### Searching crystals that contain molybdenum for a chosen formation energy

This page tracks a search among 14 crystals that contain molybdenum. The goal is a formation energy of −0.40 eV/atom, give or take 0.03 eV/atom. Candidates are calculated one by one with PET-OMat-S in UPET. The table below shows the mean nearest-neighbour distance for each candidate. These values come from earlier calculations.

<table>
<tr><th>candidate</th><th>mean nearest-neighbour distance (Å)</th></tr>
<tr><td>FeMo3 (R-3m)</td><td>2.67</td></tr>
<tr><td>V2NiMoSi2 (R3m)</td><td>2.43</td></tr>
<tr><td>Hf2Fe8WMo (P3m1)</td><td>2.51</td></tr>
<tr><td>Ti2AlMoC2 (P6_3mc)</td><td>2.22</td></tr>
<tr><td>HfWMo2N4 (P2/m)</td><td>2.20</td></tr>
<tr><td>TaCo6Mo (P-6m2)</td><td>2.50</td></tr>
<tr><td>NbWMo (Fmm2)</td><td>2.74</td></tr>
<tr><td>RuMoN2 (P-6m2)</td><td>2.15</td></tr>
<tr><td>Ni2Mo (I4/mmm)</td><td>2.53</td></tr>
<tr><td>W3Mo5N8 (C2/m)</td><td>2.17</td></tr>
<tr><td>CrMoTe6 (Fm-3m)</td><td>2.67</td></tr>
<tr><td>V2Mo2Si7Ge (Cm)</td><td>2.59</td></tr>
<tr><td>Ti2MoN3 (Immm)</td><td>2.11</td></tr>
<tr><td>W5Mo2N7 (P-6m2)</td><td>2.19</td></tr>
</table>

Among crystals that contain molybdenum, a larger mean nearest-neighbour distance mostly goes with a higher formation energy. This comes from earlier results. It helps us pick the next candidate.

First up is W5Mo2N7, with a formation energy of −0.27 eV/atom.

The result is above the target. The next candidate should have a smaller mean nearest-neighbour distance. We take Ti2MoN3, whose mean nearest-neighbour distance is 2.11 Å, and get −1.26 eV/atom.

A linear estimate from the last two points suggests a mean nearest-neighbour distance near 2.18 Å. The closest remaining crystal is W3Mo5N8, at 2.17 Å. The result is −0.41 eV/atom.

This crystal matches the target within the tolerance. The search is done.